## Choosing the biaxial strain in the (0001) plane that gives MgZn3O4 (P3m1) a target mean nearest-neighbour distance

The biaxial strain in the (0001) plane is varied until the mean nearest-neighbour distance of MgZn3O4 (P3m1) lies within 0.002 Å of 1.948 Å. The mean nearest-neighbour distance is obtained with PET-MAD-S 1.6 in UPET 0.3.1. Only the settings -3, -1.5, 0, +1.5 and +3 % are available for calculation.

The search starts at 0 %, which gives 1.969 Å. The search has so far given a value that is too high. We used the fact that stretching a crystal usually moves its atoms apart to choose the next setting. That setting is -1.5 %. The result is 1.958 Å. The last two runs, joined by a straight line, point to about -2.9 %. The closest available setting, -3 %, gives 1.949 Å. The target is met within the tolerance. The search ends with this run.

The runs described above are summarized below in the order in which they were performed.

| strain (%) | mean nearest-neighbour distance (Å) |
|---|---|
| 0 | 1.969 |
| -1.5 | 1.958 |
| -3 | 1.949 |